For ZrWS2 (Pmm2), runs with PBE in VASP were used to locate the strain along [010] under uniaxial stress that gives a mean nearest-neighbour distance of 2.5221 Å ± 0.0009 Å. Calculations are available only at the following settings: -3, -2, -1 and 0 %.

The run at 0 %, the first of the series, gives 2.5346 Å. As stretching a crystal usually moves its atoms apart, and the value obtained so far was too high, the search continued with -1 %. The result was 2.5282 Å.

A straight line through the last two runs reaches the target at about -2.0 %. The nearest available setting is -2 %, which gives 2.5224 Å. This is within the tolerance, and the search ends here.